Finding the share of Ga replaced by In that gives GaAs (zinc blende) a chosen transverse speed of sound

At which share of Ga replaced by In does the transverse speed of sound of GaAs (zinc blende) reach 2.501 km/s, within 0.030 km/s? We answer this with PET-OMat-S calculations in UPET 0.3.1. The setting must come from the list 0, 25, 50, 75 and 100 %, as these are the only values at which a run is possible.

We start the search at 100 %, which gives 2.219 km/s. The search begins at one end of the available settings. The result lies below the target, which points the search inward. The run with 50 % follows and gives 2.365 km/s. A linear estimate from the last two runs places the target near 3 %. We run at 0 %, the closest available setting, and obtain 2.756 km/s. A straight line through the last two runs reaches the target at about 33 %. The nearest available setting is 25 %, and it gives 2.504 km/s. The value falls within the tolerance, which concludes the search.

For reference, the next table gathers all of these runs in the sequence in which they were performed.

```json
[
  {"share replaced (%)": 100, "transverse speed of sound (km/s)": 2.219},
  {"share replaced (%)": 50, "transverse speed of sound (km/s)": 2.365},
  {"share replaced (%)": 0, "transverse speed of sound (km/s)": 2.756},
  {"share replaced (%)": 25, "transverse speed of sound (km/s)": 2.504}
]
```